### Finding the pressure that gives Nb (bcc) the wanted lattice parameter a

Goal: the pressure that brings the lattice parameter a of Nb (bcc) to 3.3000 Å, within 0.0020 Å. Each run is a calculation with r2SCAN in GPAW. The setup allows runs at 0, 1.5, 3 and 6 GPa, with no settings in between or beyond these.

At 3 GPa the result is 3.2861 Å. So far the result is too low. It is known that pressure usually shortens the lattice parameters. That points to 0 GPa as the next setting, and it gives 3.3041 Å.

With the target between the runs at 0 GPa and 3 GPa, the next one is at 1.5 GPa, giving 3.2950 Å. The available settings do not allow a result within the tolerance of the target. The two neighbours 0 GPa and 1.5 GPa bracket the target of 3.3000 Å, but both miss it. The better of them is 0 GPa, with 3.3041 Å. Drawing a straight line between their results, the target is reached at about 0.7 GPa.